Using PBE0@PBE in GPAW 26.7.0, the ionisation energy was calculated for one candidate at a time, to find which of 10 films that contain gallium reaches 6.27 eV, within 0.10 eV. Structures were relaxed with PBEsol first, and the properties were then calculated on those fixed structures with a different method. The table lists the band gap of the candidates, as obtained in earlier calculations.

```
candidate,crystal structure,film,band gap (eV)
Ba3GaN3(0001),P6_3/m,8.5 Å,2.16
GaInTeS(100),Pmn2_1,8.2 Å,1.63
Ga3As2P(11-20),P3m1,9.9 Å,2.08
Al3GaP4(010),Cm,7.7 Å,3.25
Ga3In2As5(100),C2,18.5 Å,2.01
GaN(11-20),wurtzite,14.3 Å,3.81
Ga2Se3(010),Cc,17.5 Å,2.88
GaPN2O(010),Cm,13.2 Å,5.17
Ga5SbAs2P2(010),Cm,8.0 Å,2.30
GaInO3(0001),R-3,14.1 Å,4.06
```

Within films that contain gallium, the band gap and the ionisation energy have mostly risen together in earlier results: a larger band gap, a higher ionisation energy. That helps decide where to look.

1. The search begins with GaPN2O(010), which gives 8.59 eV.
2. Since the value is too high, the next candidate should have a smaller band gap. That is Al3GaP4(010), at 3.25 eV, and it yields 6.60 eV.
3. A straight line through the last two results puts the target at a band gap of about 2.93 eV. Of the crystals left, Ga2Se3(010) comes nearest (2.88 eV), and it gives 6.30 eV.

This crystal is the one we were looking for, so the search stops here.